# Finding the strain along [001] under uniaxial stress that gives SnH5CI3N2 (Amm2) a desired band gap

The question addressed here is at which strain along [001] under uniaxial stress the band gap of SnH5CI3N2 (Amm2) reaches 0.92 eV, within 0.02 eV, and it is answered by LAK calculations in VASP. Structural relaxation had been performed earlier with r2SCAN, and the resulting crystal structures were used as they were. Calculations are available only at -2.4, -1.2, 0, +1.2 and +2.4 %, so the answer can be given only in terms of these settings.

A first calculation at 0 % gives a value of 1.03 eV.
Since the result is too high and the direction of change is not yet known, a second run is carried out at +1.2 %, which yields 1.10 eV.
A linear estimate from the two latest runs gives about −1.9 % for the target, and the nearest available setting, −2.4 %, produces 0.89 eV.
The results at −2.4 % and 0 % bracket the target, and the next run accordingly uses −1.2 %, which lies between them. It yields 0.97 eV.
The search ends without a setting that meets the tolerance. The target of 0.92 eV lies between the results at the neighbouring settings −2.4 % and −1.2 %, yet neither comes close enough, the nearer being −2.4 % with 0.89 eV. A straight line between the two results would reach the target at about −1.9 %.